### A screen of crystals of space group I4/mmm that contain carbon for a chosen density

Which of 13 crystals of space group I4/mmm that contain carbon has a density of 2.9 g/cm³, within 0.2 g/cm³? We calculate the density one candidate at a time with PBE in VASP.

The candidates and their known mean atomic masses are as follows.

```
candidate  mean atomic mass (u)
YbC2                      65.69
SbC2                      48.59
W2MoC4                    73.10
CsC2                      52.31
B3C2Br                    22.73
Ti2NbC3                   37.45
TaC2                      68.32
Na2C                      19.33
CaC3                      19.03
B3C2                      11.29
Li2B2C                     9.50
Sn2C                      83.14
SiC3                      16.03
```

Among crystals of space group I4/mmm that contain carbon, a higher mean atomic mass has mostly gone with a higher density in earlier results, and the search uses this as a guide.

1. For B3C2Br, the first candidate, the result is 4.5 g/cm³.
2. Above target, so we choose a lower mean atomic mass. B3C2 (11.29 u) gives 2.1 g/cm³.
3. The linear estimate from the last two results is a mean atomic mass of about 15.10 u. SiC3, with 16.03 u, is nearest among those left and gives 2.9 g/cm³.

That matches the target of 2.9 g/cm³, and the search among crystals stops here.